For SiGeSn (Cm), the biaxial strain in the (100) plane is varied until the mean nearest-neighbour distance is 2.5012 Å within 0.0007 Å. Each run is a GFN1-xTB calculation in tblite. Calculations are available at 0, +0.8, +1.6 and +2.4 % and at no other settings.

At 0 % the result is 2.4958 Å.

Current result too low, and stretching a crystal usually moves its atoms apart, so the search moves to +1.6 %. Result: 2.5057 Å.

The last two runs give a linear estimate of about +0.87 %. Nearest available: +0.8 %, with 2.5010 Å.

The search ends with this run, as the result lies within the tolerance.